Selecting one of the films that contain silver by its ionisation energy

One at a time, candidates from 11 films that contain silver are calculated with r2SCAN in VASP 6.6.1, until one shows an ionisation energy of 5.88 eV within 0.09 eV.

Earlier calculations give the mean nearest-neighbour distance of each candidate, as listed below.

| candidate | crystal structure | film | mean nearest-neighbour distance (Å) |
|---|---|---|---|
| InAgSe2(110) | I-42d | 10.7 Å | 2.5757 |
| AgPbAsS3(001) | P2_1/c | 7.2 Å | 2.4055 |
| AgO(001) | P2_1/c | 10.7 Å | 2.0419 |
| Ag2Te(001) | P2_1/c | 15.2 Å | 2.8071 |
| AgReO4(001) | I4_1/a | 8.7 Å | 1.8744 |
| BaAg2SnS4(010) | I222 | 3.6 Å | 2.4814 |
| Ag2CO3(001) | P2_1/m | 9.8 Å | 1.5728 |
| CaAgAs(11-20) | P6_3/mmc | 8.8 Å | 2.6938 |
| SrAgSF(100) | P4/nmm | 6.1 Å | 2.4462 |
| Ag2O(111) | Pn-3m | 10.9 Å | 2.0594 |
| Ag4TeSe(010) | Pc | 8.7 Å | 2.6423 |

For films that contain silver, earlier results suggest that the ionisation energy is mostly lower where the mean nearest-neighbour distance is larger. The choice of candidates follows this trend. First, Ag2O(111) is calculated. Its ionisation energy is 5.09 eV. To bring the value up, a crystal with a smaller mean nearest-neighbour distance is chosen: AgReO4(001), at 1.8744 Å. It gives 7.38 eV. By a linear estimate from the last two results, the target lies near a mean nearest-neighbour distance of 1.9956 Å. The closest remaining candidate is AgO(001) (2.0419 Å), which gives 5.89 eV. That matches the target of 5.88 eV, and the search stops with this crystal.